## Control of volume per atom in WSiGe2O8 (Immm) by biaxial strain in the (001) plane

Problem: determine the biaxial strain in the (001) plane that gives WSiGe2O8 (Immm) a volume per atom of 9.9 Å³ ± 0.1 Å³. Method: PET-MAD-S 1.6, as run in UPET. Calculations are available only at the following settings: -2.4, -1.2, 0, +1.2 and +2.4 %.

A first calculation at 0 % gives 9.5 Å³. The value so far is too low. Since stretching a crystal usually gives it more volume, the next setting is +1.2 %, which gives 9.7 Å³. The last two results, joined by a straight line, meet the target at about +2.4 %. At +2.4 %, the available setting closest to this, the result is 9.9 Å³. Since this value is within the tolerance, no further run is needed. In total, the search took three runs.